Among 11 crystals that contain arsenic, a crystal is sought whose bulk modulus is 66 GPa, within 1 GPa. Each candidate is calculated in turn with r2SCAN+D4, using the unnamed plane-wave code. The table below lists the mean nearest-neighbour distance for each candidate, taken from earlier calculations.

| candidate | structure | mean nearest-neighbour distance (Å) |
|---|---|---|
| GaIn3BiAs3 | Amm2 | 2.6235 |
| AlAs | zinc blende | 2.4507 |
| BAs | zinc blende | 2.0640 |
| Ga3InAs4 | P-43m | 2.4780 |
| GaIn2Sb2As | P3m1 | 2.6512 |
| In3Sb2As | I-4m2 | 2.7462 |
| GaAs | zinc blende | 2.4437 |
| GaIn3As4 | P-43m | 2.5341 |
| GaAlAs2 | R3m | 2.4466 |
| Al3BAs4 | P-43m | 2.2619 |
| AlIn3BiAs3 | Amm2 | 2.6175 |

Earlier results for crystals that contain arsenic show that those with a larger mean nearest-neighbour distance mostly have a lower bulk modulus. This guides the choice of candidates.

For the first candidate, In3Sb2As, the bulk modulus is found to be 49 GPa. The result falls short of the target, so the search turns to a smaller mean nearest-neighbour distance. With GaIn3BiAs3, whose mean nearest-neighbour distance is 2.6235 Å, the value is 53 GPa. A straight line through the last two results puts the target at a mean nearest-neighbour distance of about 2.2247 Å. Of the candidates left, Al3BAs4 comes nearest (2.2619 Å), and it gives 87 GPa. A linear estimate places the target at a mean nearest-neighbour distance of about 2.4852 Å. Among the remaining candidates, Ga3InAs4 is nearest with 2.4780 Å, and its result is 70 GPa. By a linear estimate from the last two results, the target corresponds to a mean nearest-neighbour distance of about 2.5288 Å. The nearest remaining candidate is GaIn3As4, at 2.5341 Å. It gives 63 GPa. The search ends here without a match. On the results so far and the rule guiding the search, the sought crystal should have a mean nearest-neighbour distance between 2.4780 Å and 2.5341 Å, but none of the untried candidates falls in that range. The nearest result was that of GaIn3As4, at 63 GPa.